Picking one of the crystals that contain copper by its density

The task is to find, among 13 crystals that contain copper, a crystal with a density of 7.4 g/cm³ give or take 0.3 g/cm³. We work through the candidates one by one, using r2SCAN in VASP 6.6.1. The following table gives the known mean atomic mass for every candidate.

| candidate | structure | mean atomic mass (u) |
|---|---|---|
| Cu2Pb | I4/mmm | 111 |
| Rb2Cu3S4 | Fmmm | 54 |
| Zr4CuAg | C2/m | 89 |
| AlCoCu2 | P-3m1 | 53 |
| Cu2H3ClO3 | R-3m | 24 |
| AlCuS2 | Pmn2_1 | 39 |
| CuAg3Ge2S6 | P1 | 60 |
| Cu3Ir | Cu3Au type | 96 |
| NiCu9 | P-6m2 | 63 |
| YCu | CsCl type | 76 |
| CaYCu3S4 | P-43m | 50 |
| Zn3CuSiSn3P8 | C2 | 56 |
| AlNi2Cu3AgSn | Pmm2 | 70 |

Among crystals that contain copper, a higher mean atomic mass usually goes with a higher density, according to earlier results. This helps us decide which candidate to try next.

We begin with CuAg3Ge2S6, which gives 4.8 g/cm³. The result is below the target. We therefore move to a higher mean atomic mass and try YCu (76 u), which gives 6.1 g/cm³. Drawing a straight line through the last two results, we expect the target near a mean atomic mass of 92 u. The closest remaining candidate is Zr4CuAg, at 89 u, which gives 7.3 g/cm³. This is the crystal we were looking for.